We want to know the pressure for which the volume per atom of LaLuAl2O6 (I-42m) comes to 10.62 Å³ within 0.02 Å³. Calculations with PBE, carried out in VASP 6.6.1, will tell us. The set of possible settings is fixed: runs can be made at 0, 1.5, 3 and 6 GPa, but not at any other value.

Our first run is at 0 GPa, and it comes out at 10.67 Å³. Since the value is too high and pressure lowers the volume per atom, there is no need to test settings on the other side. The next run, at 3 GPa, produces 10.51 Å³. The linear estimate based on the last two runs is about 0.9 GPa. Since 1.5 GPa is the nearest setting we have, we run there and find 10.58 Å³. The search ends without a match. The neighbouring settings 0 GPa and 1.5 GPa give results on either side of the target of 10.62 Å³, but neither falls within the tolerance. The closer of the two is 1.5 GPa, with 10.58 Å³, and a straight line between the two results would reach the target at about 0.8 GPa.